For Ga4TeSe3 (P3m1), the pressure giving a minimum direct gap of 0.455 eV, within 0.002 eV, is located through PBE+D3(BJ) calculations in GPAW. Only the following settings are available for runs: 0, 1, 2, 3 and 4 GPa.

Starting at 0 GPa gives 0.450 eV. The opening run at the end of the available range fell short of the target. With one side excluded, 2 GPa is tried next. It gives 0.490 eV. The target lies between the results at 0 GPa and 2 GPa. The next run, at 1 GPa, gives 0.454 eV. The target is met within the tolerance, which ends the search. By interpolation, the setting for exactly 0.455 eV is about 1.03 GPa.